Here the biaxial strain in the (001) plane serves as the setting to be tuned. The goal is a volume per atom of 19.6 Å³ for Al2Mo (P4/mmm), within 0.1 Å³, as calculated with PET-OMat-S in UPET 0.3.1. Runs could be carried out at -1.5, -0.75, 0, +0.75 and +1.5 % and at no other setting.

Starting at −0.75 %, the calculation returns 18.9 Å³. It is known that stretching a crystal usually gives it more volume. With the current value too low, this fixes the side on which the next setting lies. The run at 0 % gave 19.1 Å³. Following a straight line through the two latest results, the target should lie near +1.87 %. The run is made at +1.5 % and yields 19.6 Å³. The target was 19.6 Å³, and this result lies within the tolerance. The search therefore ends.